The question was what strain along [100] under uniaxial stress brings the volume per atom of W3MoS8 (Imm2) to 16.792 Å³, give or take 0.020 Å³. I searched for the answer with GFN1-xTB in tblite 0.8.0. The settings available to me are -3, -2, -1 and 0 %, and nothing in between.

I started at 0 % and got 17.157 Å³.

The value so far was too high. Since stretching a crystal usually gives it more volume, I knew which side to go to, and the next run at −1 % gave 17.041 Å³.

Following a straight line through the last two results, I expected the target near −3.1 %. So I tried −3 %, the nearest setting, and got 16.800 Å³.

This is close enough to 16.792 Å³, and the search ended with that run.